## The volume per atom of TiIr (CsCl type) as a function of pressure

The question considered here is the pressure at which TiIr (CsCl type) attains a volume per atom of 14.662 Å³, with a tolerance of 0.030 Å³. Calculations with r2SCAN+rVV10, carried out in VASP, are used to answer it. Calculations are available only at 0, 4, 8 and 12 GPa.

The first run, at 0 GPa, gives 14.887 Å³.

Because pressure lowers the volume per atom, a value that is too high points to 4 GPa as the next setting. This run gives 14.651 Å³. This is within the tolerance of the target, and the search ends here.